Finding a crystal with a chosen isotopically pure lattice thermal conductivity at 300 K among crystals of space group I-4m2

Here we ask which of 8 crystals of space group I-4m2 comes within 2.0 W/(m K) of an isotopically pure lattice thermal conductivity at 300 K of 37.2 W/(m K). Calculations with PBEsol in VASP are run for one candidate after another. For each candidate, the transverse speed of sound is already known from earlier calculations. The values are collected in the following table.

```
candidate,transverse speed of sound (km/s)
Al2GaSb3,2.52
Al2GaP3,4.04
Al2GaN3,5.18
AlGa2In2Sb5,2.17
In2BP3,2.95
Al2GaAs3,3.10
Zn2CdS3,2.45
Si2Ge,4.15
```

For crystals of space group I-4m2, earlier results point to a simple trend: the transverse speed of sound and the isotopically pure lattice thermal conductivity at 300 K tend to rise together, so a higher transverse speed of sound mostly means a higher isotopically pure lattice thermal conductivity at 300 K. That trend guides our choice. Our first calculation is for Al2GaN3, with a result of 122.4 W/(m K). Too high. The next candidate should have a lower transverse speed of sound, so we pick In2BP3, with 2.95 km/s, and get 11.6 W/(m K). Too low. The next candidate should have a higher transverse speed of sound, so we pick Al2GaP3, with 4.04 km/s, and get 40.1 W/(m K). That is too high, so next we take a crystal with a lower transverse speed of sound: Al2GaAs3, whose transverse speed of sound is 3.10 km/s. It gives 36.0 W/(m K). So this crystal is the one we were searching for, and we can stop here.